Finding the share of La replaced by Y that gives LaAlO3 (cubic perovskite) a chosen volume per atom

The task is to find the share of La replaced by Y at which LaAlO3 (cubic perovskite) has a volume per atom of 10.19 Å³, within 0.04 Å³, using r2SCAN in the unnamed code. Calculations are available only at 0, 25, 50, 75 and 100 %.

The search starts at 100 %, which gives 9.98 Å³. Too low at the end of the range: the first run leaves only one side to search. Running 75 % next gives 10.20 Å³. The search therefore ends, since the result is within the tolerance.